## Adjusting strain along [110] under uniaxial stress to reach a target uniaxial stress for SrCu2O2 (I4_1/amd)

PBEsol calculations in the unnamed code are used to find the strain along [110] under uniaxial stress at which SrCu2O2 (I4_1/amd) has a uniaxial stress of -0.73 GPa, to within 0.10 GPa. The available settings are -1.6, -0.8, +0.8 and +1.6 %, and no runs can be made at other values.

At +0.8 % the calculation gives 0.47 GPa.

The value so far is too high. Since more stretching needs more tensile stress, the next setting is -1.6 %, which gives -0.97 GPa.

Bracketed by -1.6 % and +0.8 %. Next run at -0.8 %, between them, gives -0.48 GPa.

The target of -0.73 GPa falls between the results of two adjacent settings, -1.6 % and -0.8 %. Both miss the tolerance, so the search stops without a match. The best available is -1.6 % at -0.97 GPa. A linear estimate places the target at about -1.21 %.